This section finds the biaxial strain in the (0001) plane giving ZrHfN2 (P-6m2) a mean nearest-neighbour distance of 2.2895 Å, within 0.0020 Å, using PET-OMat-S calculations in UPET 0.3.1. Runs exist for -1.6, -0.8, 0, +0.8 and +1.6 % only. Other settings are not covered.

A first calculation at 0 % gives 2.2799 Å. The current value is too low. Since stretching a crystal usually moves its atoms apart, the next setting is +1.6 %, which gives 2.2979 Å. A linear estimate based on the last two runs gives +0.85 %. The closest available setting is +0.8 %. It yields 2.2888 Å. The result matches 2.2895 Å within the tolerance. The search ends after three runs.

For reference, the complete list of runs follows, ordered by time of execution.

| strain (%) | mean nearest-neighbour distance (Å) |
|---|---|
| 0 | 2.2799 |
| 1.6 | 2.2979 |
| 0.8 | 2.2888 |